The aim was to find the strain along [111] under uniaxial stress at which the mean nearest-neighbour distance of Li3Sb (Fm-3m) came to 2.828 Å, within 0.002 Å. The runs used r2SCAN in GPAW 26.7.0. Only a fixed set of settings was available for the simulations: -1, -0.5, 0, +0.5 and +1 %.

The initial run was made at 0 % and gave 2.841 Å.

With the current value too high, the search drew on a basic fact: stretching a crystal usually moves its atoms apart. Following it, the next run was made at −0.5 % and gave 2.827 Å.

That settled it. The result lay within the tolerance, and two runs had been enough.

Between the runs, the precise target of 2.828 Å corresponded to roughly −0.464 %.